### Finding the strain along [0001] under uniaxial stress that gives Na2SrSnO4 (P-6m2) a chosen uniaxial stress

Suppose we need the uniaxial stress of Na2SrSnO4 (P-6m2) to be -0.9 GPa, within 0.2 GPa. We find the strain along [0001] under uniaxial stress that achieves this by calculating with PBE in GPAW at one setting after another. Runs were not possible at arbitrary settings. We could use -1.6, -0.8, +0.8 and +1.6 % and no others.

At -1.6 %, the starting point, the calculation yields -2.2 GPa. The result so far is too low. Since more stretching needs more tensile stress, the next setting should lie on the side that corrects this, so we ran +0.8 %, which gave 0.9 GPa. From a linear estimate based on the last two runs, about -0.59 % should reach the target. The closest setting available is -0.8 %, giving -1.0 GPa. The value is within the tolerance, which completes the search after three runs.